Target: a band gap of 2.07 eV for Sc2AlN3 (I4/mmm), within 0.01 eV. I vary the strain along [001] under uniaxial stress and calculate with PBE0, using VASP. All structures had been relaxed with PBEsol first. My choice is limited to 0, +1.5, +3 and +4.5 %.

First run, at 0 %: 2.02 eV. I started at one end of the available settings and the value was too low. Every remaining setting lies on one side. With +3 % the value is 2.11 eV. The last two points, joined by a straight line, put the target near +1.7 %. Closest available: +1.5 %. It gives 2.07 eV. This is close enough to 2.07 eV. The search ends after three runs.

The table lists every run so far, in the order of execution.

```
strain (%)  band gap (eV)
0                    2.02
3                    2.11
1.5                  2.07
```